### Determination of the pressure required for a target minimum direct gap in H4SeCN2 (P2_12_12)

Calculations at the LDA level with Quantum ESPRESSO 7.5 were used to find the pressure for which the minimum direct gap of H4SeCN2 (P2_12_12) equals 2.71 eV to within 0.02 eV. All calculations were performed on geometries previously relaxed with HSE06+D3. Only the settings 0, 1, 2 and 3 GPa could be sampled in the calculations.

The first calculation, performed at 3 GPa, yielded 2.64 eV. The first run was performed at an end of the range of settings and fell short of the target. The remaining candidates therefore lay on one side only, and the calculation was repeated with 2 GPa, giving 2.72 eV. This is within the tolerance, and the search was therefore ended.